The target is an in-plane stress of 7.2 GPa for Ta2N (P-31m), with a tolerance of 0.7 GPa. The biaxial strain in the (0001) plane is varied, and each setting is calculated with r2SCAN in VASP. Only the values -1.5, -0.75, +0.75 and +1.5 % can be sampled in the calculations.

The starting point is -1.5 %. It gives -7.3 GPa. The value is too low at this point. We moved to -0.75 %, since more stretching needs more tensile stress. The new value is -3.6 GPa. From a straight line through the last two points, the target lies at about +1.44 %. The run at +1.5 % gives 7.4 GPa. This value is close enough to the target. The search is complete after three runs.